Calculations with LDA in CP2K were used to locate the biaxial strain in the (0001) plane at which the volume per atom of ZrTe2 (CdI2 type) came to 28.25 Å³, within 0.05 Å³. Only the settings -0.75, 0, +0.75 and +1.5 % were available for the calculations.

The starting point was 0 %, with a result of 28.53 Å³. Because stretching a crystal usually gives it more volume and the last result was too high, the search proceeded to -0.75 %. This run gave 28.22 Å³. This result, 28.22 Å³ at -0.75 %, satisfied the target of 28.25 Å³, and the search ended after two runs.